I used LDA in SIESTA to find which of 9 sheets that contain nitrogen reaches an energy above the bulk of 0.24 J/m². The tolerance was 0.01 J/m², and each run covered one candidate.

Here is the layer spacing of each candidate, taken from earlier calculations.

| candidate | form | layer spacing (Å) |
|---|---|---|
| ScNbBr2N2 | 2 layers | 8.232 |
| NbWN2Cl2 | 2 layers | 5.438 |
| Ti2BrN2Cl | 3 layers | 9.026 |
| HfBrN | 2 layers | 9.655 |
| Hf2BrN2Cl | 2 layers | 9.230 |
| MoBiN3 | 2 layers | 4.802 |
| ZrIN | 2 layers | 9.158 |
| HfIN | 2 layers | 10.318 |
| Zr2BrN2Cl | 3 layers | 9.304 |

Among sheets that contain nitrogen, a larger layer spacing mostly goes with a lower energy above the bulk. That is what earlier results show. It guided my choice here.

The first candidate is HfBrN. Its energy above the bulk comes out as 0.16 J/m². The result is below the target. I moved to a crystal with a smaller layer spacing, Hf2BrN2Cl with 9.230 Å. It comes out at 0.21 J/m². The last two results, on a straight line, reach the target at a layer spacing near 8.975 Å. Among the candidates left, Ti2BrN2Cl is nearest with 9.026 Å. It comes out at 0.24 J/m². That matches the target of 0.24 J/m². The search ends with this crystal, after three runs.